Target effective electron mass: a search through crystals that contain scandium

Of 11 crystals that contain scandium, one was sought with an effective electron mass of 1.206 mₑ, within 0.040 mₑ. The effective electron mass was calculated candidate by candidate, using r2SCAN in VASP. Structures used here came from an earlier relaxation with PBEsol. Earlier calculations had given the minimum direct gap for every candidate. These values are listed below.

\begin{tabular}{lr}
\hline
candidate & minimum direct gap (eV) \\
\hline
YScGaN3 (Imm2) & 2.07 \\
LaScSe3 (P3m1) & 1.83 \\
Ba2ScTaO6 (P4/mmm) & 3.34 \\
LaScO3 (P3m1) & 4.25 \\
YSc6InN8 (C2/m) & 0.77 \\
Y3ScO6 (P3m1) & 4.67 \\
LaScS3 (P3m1) & 2.25 \\
MgSc2S4 (spinel) & 2.00 \\
ScAl2In2N5 (R3m) & 1.59 \\
Sc5Al2InN8 (I-4m2) & 2.87 \\
Y2ScInN4 (P2/m) & 1.20 \\
\hline
\end{tabular}

Previous results for crystals that contain scandium had shown that the effective electron mass was mostly larger where the minimum direct gap was larger. This was used to pick candidates.

1. A first calculation on ScAl2In2N5 gave an effective electron mass of 0.235 mₑ.
2. The last result was below the target. Next was LaScO3, chosen for its larger minimum direct gap of 4.25 eV, and it gave 1.012 mₑ.
3. Since the value was too low, the next candidate needed a larger minimum direct gap. Y3ScO6, at 4.67 eV, was run and gave 1.225 mₑ.

Its result lay within the tolerance, so this was the crystal looked for. The search ended after three runs.